Here the search runs over 12 crystals of space group Pmm2, seeking a density of 4.09 g/cm³ within 0.40 g/cm³. We compute one candidate at a time, with LDA in VASP 6.6.1. We already have the mean atomic mass for all candidates. These values are listed here.

| candidate | mean atomic mass (u) |
|---|---|
| NbPb2BiO6 | 81.2 |
| Ni3Cu3Sn2 | 75.5 |
| Be2Cd2SeS3 | 52.2 |
| Ag3Au | 130.1 |
| CsTiSeS | 73.0 |
| CuPtMo2 | 112.6 |
| Ta3NbSi4 | 93.5 |
| PtRu3 | 124.6 |
| NbWSiC | 79.2 |
| Si3GeC4 | 25.6 |
| Al3Ga3Sb4As2 | 77.2 |
| Nb2CN | 53.0 |

Earlier results for crystals of space group Pmm2 show that those with a higher mean atomic mass mostly have a higher density. This guides the choice of the next candidate.

The first candidate is NbPb2BiO6, with a density of 8.39 g/cm³.

The value exceeds the target, so we turn to a crystal with a lower mean atomic mass. For Be2Cd2SeS3, at 52.2 u, the result is 4.52 g/cm³.

To bring the value down, we pick Si3GeC4, whose mean atomic mass of 25.6 u is lower. This yields 3.89 g/cm³.

This is the crystal we were looking for, and the search ends here.